To find the biaxial strain in the (0001) plane at which Ga4As3P (R3m) has a density of 4.64 g/cm³ (within 0.01 g/cm³), I ran GFN1-xTB calculations in tblite. The set of possible settings is fixed: -0.5, 0, +0.5 and +1 %.

At 0 %, the first calculation gives 4.70 g/cm³. So far the value is too high. The next setting follows from the fact that stretching a crystal usually lowers its density, which points to +1 %. Its result is 4.64 g/cm³. That meets the target within the tolerance, and the search ends there.